## Matching a required minimum direct gap within a set of crystals of two elements

Among 10 crystals of two elements, I look for a minimum direct gap of 2.84 eV within 0.08 eV. Each candidate is calculated in turn with LDA in GPAW with local orbitals. The structures used here had been relaxed beforehand with rev-vdW-DF2, a different method. Each candidate's mean atomic mass is known in advance, as listed in the following table.

| candidate | structure | mean atomic mass (u) |
|---|---|---|
| BN | zinc blende | 12.4 |
| GeI2 | R-3m | 108.8 |
| AlN | P6_3/mmc | 20.5 |
| SnBr2 | CdI2 type | 92.8 |
| WTe2 | R3m | 146.3 |
| GeSe | Pnma | 75.8 |
| IF3 | Cmc2_1 | 46.0 |
| GeSe | Cmcm | 75.8 |
| SnBr2 | Pnma | 92.8 |
| GeF2 | rutile | 36.9 |

Among crystals of two elements, a higher mean atomic mass has mostly gone with a smaller minimum direct gap in earlier results, and I rely on this to choose among the candidates.

The first candidate is GeI2, for which I obtain 1.86 eV. With the result below the target, I move to SnBr2 (Pnma), whose mean atomic mass of 92.8 u is lower. The calculation gives 2.60 eV. The result falls short of the target. I therefore choose GeSe (Pnma), whose mean atomic mass is lower at 75.8 u, and obtain 0.82 eV. With GeSe (Pnma), the value moved away from the target. Evidently the mean atomic mass is not the only factor at play. With the result below the target, I move to GeF2, whose mean atomic mass of 36.9 u is lower. The calculation gives 2.88 eV. This crystal is the one sought, as its value is close enough to 2.84 eV to meet the tolerance.